Among 11 point defects in crystals that contain antimony, which one reaches a substitution energy of 0.811 eV within 0.070 eV? The substitution energy is calculated for a single candidate at a time, using PBE in VASP.

Earlier calculations provide the distance to the site's neighbours of every candidate. We collect them in the following table.

| candidate | crystal structure | defect | mean distance to neighbours (Å) |
|---|---|---|---|
| BaZnSbF | P4/nmm | Li-doped, cell of 32 atoms | 2.8021 |
| Al2GaSb3 | P3m1 | Sn-doped, cell of 24 atoms | 2.8807 |
| AgSbTe2 | R-3m | Mg-doped, cell of 28 atoms | 2.9867 |
| Sn2SbCl | R-3m | Br-doped, cell of 28 atoms | 3.2625 |
| MgAgSb | P4/nmm | Bi-doped, cell of 24 atoms | 3.1163 |
| TiCuSb | P6_3/mmc | Zr-doped, cell of 36 atoms | 3.0156 |
| AlB4Sb5 | R3m | S-doped, cell of 30 atoms | 2.2752 |
| Nb2MnCoSb2 | R3m | Ni-doped, cell of 24 atoms | 2.6268 |
| InSb | wurtzite | Al-doped, cell of 36 atoms | 2.7346 |
| Li3SbTe4 | P-43m | P-doped, cell of 32 atoms | 2.6086 |
| Sb | R-3m | Ga-doped, cell of 32 atoms | 2.7959 |

For point defects in crystals that contain antimony, earlier results suggest that the substitution energy is mostly lower where the distance to the site's neighbours is larger. We let this guide the search.

We start with Al-doped InSb, which gives -0.019 eV. The result is below the target, so we pick a crystal with a smaller distance to the site's neighbours. Ni-doped Nb2MnCoSb2, at 2.6268 Å, gives 0.793 eV. This is the crystal we were looking for, and the search ends here.